This search looked for the pressure that gave ZrTi2MoN4 (R3m) a volume per atom of 10.301 Å³, within 0.008 Å³. The volume per atom was calculated with PBE, using VASP. The only settings at which runs could be carried out were 0, 1.5, 3 and 4.5 GPa.

The first setting tried was 0 GPa, and the result was 10.354 Å³. At this point the value was too high. From physics, pressure lowers the volume per atom. Following this, 1.5 GPa was run next and gave 10.298 Å³.

This met the target of 10.301 Å³ within the tolerance, so the search was complete. By interpolating between the runs, I estimated that exactly 10.301 Å³ would be reached at about 1.42 GPa.